For WS2 (single layer), the biaxial strain in its plane is sought at which the maximum zone-centre phonon frequency without LO shift equals 436.7 cm⁻¹ to within 1.0 cm⁻¹. The calculations employ GFN1-xTB and were run in tblite 0.8.0. Runs are possible at -2, -1, 0, +1 and +2 % and at no other settings.

The initial run was made at −1 % and produced 456.4 cm⁻¹. The result lies above the target. Since one run alone does not indicate the direction of change, a further calculation was performed at 0 %. It gave 450.0 cm⁻¹. A straight line through the last two runs reaches the target at about +2.1 %. The nearest available setting is +2 %, which gave 436.5 cm⁻¹. The result is within the tolerance, so no further runs are required.